Matching a set density of states near the Fermi level within a group of crystals that contain zirconium

The task is to find a crystal among 12 crystals that contain zirconium whose density of states near the Fermi level is 0.143 states/eV per atom. A deviation of 0.030 states/eV per atom is allowed. We calculate one candidate after another with r2SCAN in GPAW.

We start from known values. The table shows the mean nearest-neighbour distance of each candidate, taken from earlier calculations.

| candidate | mean nearest-neighbour distance (Å) |
|---|---|
| ZrTaInC (P-6m2) | 2.4417 |
| ZrPt (CsCl type) | 2.8941 |
| ZrHfC2 (R-3m) | 2.3343 |
| ZrTaGe2 (P4/mmm) | 2.6603 |
| ZrHfMo2N4 (Pmm2) | 2.2121 |
| ZrTi2 (P-6m2) | 2.7954 |
| Zr6FeTe2 (P-62m) | 2.8070 |
| Zr6NiGe2 (P-62m) | 2.7651 |
| Zr2SnC (P6_3/mmc) | 2.5086 |
| ZrBr2 (fluorite) | 2.9123 |
| Zr4AlInN2 (P-6m2) | 2.4624 |
| ZrTa3Si4 (Pm) | 2.5221 |

Earlier data on crystals that contain zirconium help here. In these, the density of states near the Fermi level is mostly higher where the mean nearest-neighbour distance is larger. This tells us which candidate to try. First comes Zr6NiGe2. The calculated density of states near the Fermi level is 1.034 states/eV per atom. This is too high. So we pick a crystal with a smaller mean nearest-neighbour distance: ZrTaInC, with 2.4417 Å. It gives 0.345 states/eV per atom. The last two results give a linear estimate. The target should lie at a mean nearest-neighbour distance of about 2.3469 Å. Among those left, ZrHfC2 is closest at 2.3343 Å. It yields 0.126 states/eV per atom. This crystal meets the tolerance. The search ends after three runs.